# Adjusting the volume per atom of ZrHfNbVO8 (I-4) by varying the pressure

Which pressure brings the volume per atom of ZrHfNbVO8 (I-4) to 10.721 Å³, within 0.020 Å³, was established by successive r2SCAN calculations with the unnamed plane-wave code. Only the settings 0, 1.5, 3, 4.5 and 6 GPa can be examined, as the runs are restricted to these values.

At 0 GPa, the initial run yields 10.793 Å³. It is known that pressure lowers the volume per atom. As the result so far was too high, the search continued with 3 GPa, yielding 10.631 Å³. According to a linear estimate from the last two runs, the target lies near 1.3 GPa. At 1.5 GPa, the nearest setting available, the calculation yields 10.710 Å³. That result falls within the tolerance, which brought the search to an end.